### Search for a target ionisation energy in a set of sheets that contain oxygen

The aim is to find, among 14 sheets that contain oxygen, a crystal whose ionisation energy is 8.42 eV to within 0.10 eV. Candidates are calculated one after another using rVV10 in the unnamed code.

The table below lists the mean nearest-neighbour distance of each candidate, taken from previous calculations.

| candidate | form | mean nearest-neighbour distance (Å) |
|---|---|---|
| MoO3 | 2 layers | 1.777 |
| WMoO6 | 2 layers | 1.791 |
| ZnMoO4 | 2 layers | 1.853 |
| Tl2O | 2 layers | 2.577 |
| CrClO | 2 layers | 2.111 |
| MgMn2O8 | 2 layers | 1.653 |
| VMoO5 | single layer | 1.729 |
| SnPbO2 | single layer | 2.253 |
| BiBrO | single layer | 2.651 |
| NbBr2O | single layer | 2.259 |
| TiGeO3 | single layer | 1.927 |
| CaCl2O4 | single layer | 1.728 |
| SnO | 3 layers | 2.163 |
| PbO | 3 layers | 2.362 |

For sheets that contain oxygen, previous results indicate that the ionisation energy is mostly lower where the mean nearest-neighbour distance is larger. The choice of candidates is guided accordingly.

The search starts with VMoO5, and the result is 5.91 eV. Being too low, the last result points to a smaller mean nearest-neighbour distance. MgMn2O8, with 1.653 Å, is calculated next and gives 8.48 eV. Since the value is sufficiently close to the target of 8.42 eV, this is the crystal that was being looked for. The search required two runs.